### Searching crystals that contain zinc for a given formation energy

Out of 15 crystals that contain zinc, which one has a formation energy of -1.5330 eV/atom, to within 0.0800 eV/atom? I calculated the candidates one by one with r2SCAN in VASP. From earlier calculations, the mean nearest-neighbour distance of each candidate is already known:

| candidate | structure | mean nearest-neighbour distance (Å) |
|---|---|---|
| MgZnO2 | Cmmm | 1.9464 |
| Cu2ZnSnS4 | Ama2 | 2.3024 |
| Mg2ZnCdO4 | R-3m | 2.1480 |
| Zn3SnO4 | Cm | 1.9881 |
| CaZnGeSb2 | P-6m2 | 2.7938 |
| ZnCuAgSnSe4 | I-4 | 2.4771 |
| Zn3HgTe2Se2 | Cm | 2.5633 |
| Zn2HgSe2S | Imm2 | 2.4425 |
| ZnCuAgSnTe4 | Aem2 | 2.6208 |
| ZnCd6Hg3Te8Se2 | C2 | 2.7446 |
| Hf2Zn | I4/mmm | 2.8900 |
| ZnP2 | P2_1/c | 2.2381 |
| ZnAlGaSe4 | I-4 | 2.4144 |
| Zn2SiSnO6 | P2_1/c | 1.8685 |
| ZnIn2GeO6 | P-6m2 | 1.9567 |

To choose the next candidate, it helps that for crystals that contain zinc a larger mean nearest-neighbour distance has mostly gone with a higher formation energy in earlier results.

The first candidate, Zn2HgSe2S, gives -0.6421 eV/atom.

This is too high. Going to a smaller mean nearest-neighbour distance leads to Zn3SnO4, at 1.9881 Å, which gives -1.4771 eV/atom.

With this result the crystal counts as a match for -1.5330 eV/atom, and no further candidates need to be checked.